Among 13 crystals of space group P4mm, we seek one with a formation energy of −3.0873 eV/atom, allowing a deviation of 0.1000 eV/atom. Each candidate is calculated separately with r2SCAN, using GPAW. The table below gives the mean atomic mass of each candidate, which was already known before the search began.

```
candidate    mean atomic mass (u)
MgZrO3                      32.71
In4Ni3Sn                    94.26
ZrSnO3                      51.59
Ti2Ta2Cu5Ag                 88.32
YSc2InN4                    43.71
KIn2SbC                     80.50
Sr2ZrHfO6                   54.09
Al3NiPtRh                   72.94
Zr2TaWN2                    95.88
VWSi2Ge2                    72.70
Ti2Cu5AgW2                  88.90
TiNbCu2                     66.97
Ba3ZrTi2S9                  59.17
```

For crystals of space group P4mm, earlier results show that the mean atomic mass and the formation energy mostly rise together, with a higher mean atomic mass usually meaning a higher formation energy. This pattern guided which candidates were tried.

The search starts with Ti2Ta2Cu5Ag, whose formation energy comes out at 0.0410 eV/atom. That result is too high, so the next candidate is a crystal with a lower mean atomic mass: YSc2InN4, whose mean atomic mass is 43.71 u. It gives −1.5181 eV/atom. The result is too high. A crystal with a lower mean atomic mass is chosen next, namely MgZrO3, with 32.71 u, and the calculation gives −3.0433 eV/atom. That result matches the target of −3.0873 eV/atom, so this crystal is the one that was sought.